## Tuning the minimum direct gap of InAlN2 (R3m) through the pressure

Using GPAW and PBE0@PBE, we look for the pressure at which the calculated minimum direct gap of InAlN2 (R3m) equals 2.517 eV, allowing a deviation of 0.007 eV. Before these calculations, all structures were relaxed with a different method, PBEsol. Only 0, 1.5, 3 and 6 GPa are available as settings for the runs, and any answer must be chosen from among them.

Our first run is at 6 GPa, and it comes out at 2.653 eV.

Since the first run already sat at an end of the range and came out too high, the search can only move the other way. 3 GPa gives 2.589 eV.

Fitting a straight line through the last two runs, we expect the target at about -0.4 GPa, so the next run is at 0 GPa, the nearest possible setting. It gives 2.518 eV.

This lies within the tolerance of the target, so the search ends here.

For reference, all of these runs are collected in the following table in the order they were made.

```
pressure (GPa)  minimum direct gap (eV)
6                                 2.653
3                                 2.589
0                                 2.518
```